**Tuning the lattice parameter a of CaSi (Cmcm) by pressure**

Aim: find the pressure at which CaSi (Cmcm) has a lattice parameter a of 4.3927 Å (tolerance 0.0100 Å). Method: PET-MAD-S 1.6, run in UPET 0.3.1. We are restricted to 0, 2, 4, 6 and 8 GPa. Any other setting cannot be run.

Starting at 2 GPa gives 4.4970 Å.
6 GPa next, because the value is too high and pressure usually shortens the lattice parameters. Result: 4.3983 Å.
Inside the tolerance, so search finished. Total: two runs.